## Biaxial strain in the (100) plane as a control on the volume per atom of Nb3W (P4/mmm)

The study seeks the biaxial strain in the (100) plane at which Nb3W (P4/mmm) has a volume per atom of 17.41 Å³, within 0.01 Å³. We run r2SCAN in the unnamed code to find it. Runs are available at -0.8, 0, +0.8 and +1.6 % and at no other setting.

A first calculation at +1.6 % gives 17.48 Å³.

It is known that stretching a crystal usually gives it more volume. As the present result is too high, the search continues with 0 % and finds 17.36 Å³.

The linear estimate from the last two runs points to about +0.67 %, so we run at +0.8 %, the closest available setting. It yields 17.41 Å³.

The result lies within the tolerance, which ends the search after three runs.

The table below lists every run described above, in the order we carry them out.

<table>
<tr><th>strain (%)</th><th>volume per atom (Å³)</th></tr>
<tr><td>1.6</td><td>17.48</td></tr>
<tr><td>0</td><td>17.36</td></tr>
<tr><td>0.8</td><td>17.41</td></tr>
</table>